Ge3N4 (P6_3/m): the strain along [0001] under uniaxial stress is sought at which the volume per atom equals 12.768 Å³ within 0.020 Å³. Runs use PBEsol in GPAW. Runs are available only at -1.5, 0, +1.5 and +3 %.

Starting at 0 %, the calculation gives 12.554 Å³.

The result so far is too low, and stretching a crystal usually gives it more volume. This points to +3 %, which gives 12.761 Å³. The target is 12.768 Å³, and this result is within tolerance. The search ends after two runs.